I searched for the pressure at which the isotopically pure lattice thermal conductivity at 300 K of MgMoN2 (P6_3/mmc) is 104.07 W/(m K), give or take 2.00 W/(m K), using PET-OMat-S in UPET. Keep in mind that the calculations can only be done at 0, 4, 8, 12 and 16 GPa.

The run at 8 GPa came first, with 82.38 W/(m K). The value was below the target, so I added a run at 0 GPa to see the direction. That gave 60.87 W/(m K). A linear estimate from the last two runs gives about 16.1 GPa. Running at 16 GPa, the nearest setting available, gave 102.69 W/(m K). That was close enough, so the search ended after three runs.

For reference, here are all of these runs in a table, in the order they were done.

| pressure (GPa) | lattice thermal conductivity at 300 K, single isotopes (W/(m K)) |
|---|---|
| 8 | 82.38 |
| 0 | 60.87 |
| 16 | 102.69 |